## Selecting from crystals of three elements by elastic constant C33

The question is which of 13 crystals of three elements reaches an elastic constant C33 of 315.33 GPa, with a tolerance of 10.00 GPa. Candidates are calculated individually with PET-OMat-S in UPET.

Earlier calculations give the volume per atom for every candidate, as shown in the following table.

```
candidate          volume per atom (Å³)
In5Sb3As2 (R3m)                  33.735
TiNi6Si4 (P-6m2)                 11.987
Mn3Co3Pt2 (P4mm)                 13.160
Mn2Ni3Pd3 (P4mm)                 13.222
Mg2Mn2N (P4/mmm)                 14.173
LiSbTe2 (R3m)                    37.038
ZnGeSb2 (I-42d)                  29.624
NiCu2Ag (I4/mmm)                 12.963
Cr2BiSb (P-6m2)                  21.758
GaNiO3 (R-3)                      9.916
Ta3WN4 (P-6m2)                   10.822
Ti3NbCu2 (P4/mmm)                15.599
AlGa5As6 (R3)                    23.766
```

The candidates are crystals of three elements. For such crystals of three elements, earlier results link a larger volume per atom with a lower elastic constant C33 in most cases. The choice relies on this link.

The first candidate is Ta3WN4, with an elastic constant C33 of 704.89 GPa.

The result is too high, so the next candidate has a larger volume per atom: ZnGeSb2, at 29.624 Å³. It gives 63.26 GPa.

On a linear estimate, the target corresponds to a volume per atom of about 22.237 Å³. Among the candidates not yet tried, Cr2BiSb is closest with 21.758 Å³. Its result is 91.59 GPa.

The result is too low, so the next candidate has a smaller volume per atom: TiNi6Si4, at 11.987 Å³. It gives 249.65 GPa.

The search ends without a match. Judging from the results so far and the rule guiding the search, the wanted crystal should have a volume per atom between 10.822 Å³ and 11.987 Å³, but none of the remaining candidates falls in that range. The closest result was that of TiNi6Si4, at 249.65 GPa.